Looking through crystals of space group P-3m1 that contain cobalt for the right density

This example shows how to search 11 crystals of space group P-3m1 that contain cobalt for a density of 8.8 g/cm³, to within 0.1 g/cm³, by calculating the density of one candidate at a time with PBE in VASP 6.6.1.

The mean atomic mass is already known for all the candidates. It is listed below.

| candidate | mean atomic mass (u) |
|---|---|
| CoNiAs2 | 66.9 |
| Co3Ni2Pd | 66.8 |
| Na2FeCoO4 | 28.1 |
| CoPd | 82.7 |
| CoNiTe2 | 93.2 |
| Fe3Co2Pt | 80.1 |
| Al6Co2NiIr3 | 76.3 |
| Fe3Co4Ni2Si3 | 50.4 |
| CoRu | 80.0 |
| Co2Pd | 74.8 |
| Fe3Co2Ni | 57.3 |

We can use earlier results for crystals of space group P-3m1 that contain cobalt here: those with a higher mean atomic mass mostly have a higher density, so this guides the choice. We begin with CoRu, which gives a density of 10.6 g/cm³. We are above the target, so we go to Fe3Co2Ni, whose mean atomic mass is lower at 57.3 u. This gives 8.3 g/cm³. Fitting a straight line to the last two results, we expect the target near a mean atomic mass of 62.2 u. We try Co3Ni2Pd, the nearest remaining candidate at 66.8 u, and get 9.4 g/cm³. Here the search finishes, and it has not turned up the crystal we wanted. Based on our results and on the rule used to choose candidates, a mean atomic mass between 57.3 u and 66.8 u would be expected, but none of the candidates still untried has one. Of everything we computed, Fe3Co2Ni's value of 8.3 g/cm³ was the closest.